The question here is which share of Cu replaced by V brings the lattice parameter a of Cu (fcc) to 3.6014 Å within 0.0070 Å, and we address it with r2SCAN+rVV10 in the unnamed plane-wave code. Runs were possible at 0, 3.7, 6.25 and 12.5 % and at no other settings, which limits the question to these points.

The search opens with a run at 6.25 %, which gives 3.5876 Å.

The value is too low. Because one run cannot indicate the direction, a second one at 12.5 % is needed, and it gives 3.6204 Å.

No setting reached the target. The neighbouring settings 6.25 % and 12.5 % bracket 3.6014 Å, but neither result falls within the tolerance. The closer of the two is 6.25 %, at 3.5876 Å, and a straight line between the two results reaches the target at about 8.9 %.